# The maximum zone-centre phonon frequency without LO shift of crystals of space group P3m1: a targeted search

The question addressed here is which of 13 crystals of space group P3m1 reaches a maximum zone-centre phonon frequency without LO shift of 824.94 cm⁻¹, allowing a deviation of 20.00 cm⁻¹. Candidates were calculated singly with LDA in VASP.

The table below gives, for each candidate, the volume per atom obtained in earlier calculations.

| candidate | volume per atom (Å³) |
|---|---|
| GaAl3N4 | 10.483 |
| Mg2ZnCdO4 | 12.473 |
| MgZnSe2 | 23.523 |
| Al6As5N | 20.307 |
| B3SbAsP | 14.100 |
| Cd2SeS | 25.700 |
| Al3Sb3As5P | 26.256 |
| TiSi7C8 | 10.498 |
| YScAlN3 | 11.004 |
| GaAlP2 | 19.897 |
| GaBSbAs | 19.081 |
| GaInP2 | 22.171 |
| Cd3Te2Se | 31.132 |

Among crystals of space group P3m1, a larger volume per atom has in earlier results mostly gone together with a lower maximum zone-centre phonon frequency without LO shift, and the search makes use of this. The first candidate is Al3Sb3As5P, whose maximum zone-centre phonon frequency without LO shift comes out as 442.96 cm⁻¹. As the result falls short of the target, the search moves to a smaller volume per atom. The next candidate, B3SbAsP (14.100 Å³), yields 763.60 cm⁻¹. The last two results define a straight line. It reaches the target at a volume per atom of about 11.774 Å³. Among those left, Mg2ZnCdO4 is closest, at 12.473 Å³, and gives 647.10 cm⁻¹. With Mg2ZnCdO4, the result departed from the target despite the rule of thumb. Other factors besides the volume per atom evidently play a part, and the search goes on. To raise the result, a candidate with a smaller volume per atom is needed. GaAl3N4, at 10.483 Å³, gives 824.16 cm⁻¹. Since the value is within the tolerance, this crystal is identified as the one sought, and no further candidates need to be examined.